**Adjusting the strain along [0001] under uniaxial stress until Ni2Cu4Pt (R3m) has the required volume per atom**

Goal: find the strain along [0001] under uniaxial stress at which Ni2Cu4Pt (R3m) has a volume per atom of 12.28 Å³ (±0.01 Å³). All runs used PET-OMat-S in UPET. Runs are only available at -1, 0, +1 and +2 %.

Starting at 0 %: 12.21 Å³. Stretching a crystal usually gives it more volume. With the current value too low, that points to +2 %, and the run there gives 12.34 Å³.

A straight line through the last two runs reaches the target at about +1.1 %. The nearest available setting is +1 %, which gives 12.27 Å³. This is within the tolerance, and the search is done.

The runs described above, in order:

| strain (%) | volume per atom (Å³) |
|---|---|
| 0 | 12.21 |
| 2 | 12.34 |
| 1 | 12.27 |